We search 12 sheets that contain bromine for an ionisation energy of 7.488 eV, within 0.060 eV. The calculations use rev-vdW-DF2 in VASP. One candidate is done at a time. Below is the band gap for each candidate, taken from earlier calculations.

| candidate | form | band gap (eV) |
|---|---|---|
| CrSBr | single layer | 0.5 |
| CrGaS2Br2 | single layer | 0.4 |
| AlTlBr4 | single layer | 2.7 |
| CdBr2 | 3 layers | 2.8 |
| La2GeBr2 | single layer | 0.4 |
| MnZnBr4 | 2 layers | 1.3 |
| Cd3Br4Cl2 | single layer | 3.3 |
| WMoBr4O4 | single layer | 1.0 |
| CrBr3 | 3 layers | 1.4 |
| Al2InTlBr8 | 2 layers | 2.3 |
| Cu2ReBr6 | single layer | 0.3 |
| ZrPbBr6 | 3 layers | 2.6 |

The choice rests on earlier results for sheets that contain bromine. In these, the band gap and the ionisation energy mostly rise together.

CrGaS2Br2 is calculated first. It gives 6.051 eV. Too low. Next comes a crystal with a larger band gap, ZrPbBr6 (2.6 eV). Result: 7.048 eV. Since the result is too low, the next candidate has a larger band gap. This is Cd3Br4Cl2, with 3.3 eV. Its result: 7.525 eV. This crystal matches the target 7.488 eV. The search stops after three runs.